# Setting thickness of a film with (11-20) faces so that LiBC (P6_3/mmc) has the wanted mean nearest-neighbour distance

This search concerns LiBC (P6_3/mmc): which thickness of a film with (11-20) faces gives a mean nearest-neighbour distance of 1.750 Å, within 0.003 Å? Each run is a PBEsol calculation in GPAW. Only the settings 4.1, 5.5, 6.9 and 8.2 Å are available, so the search is limited to these values.

First setting: 5.5 Å. Result: 1.709 Å. Since the value is too low and one run cannot tell the direction, we also run at 6.9 Å. The result is 1.734 Å. The last step went the right way but not far enough, so we go further, to 8.2 Å. It gives 1.751 Å. That result is close enough to the target of 1.750 Å, and we stop after three runs.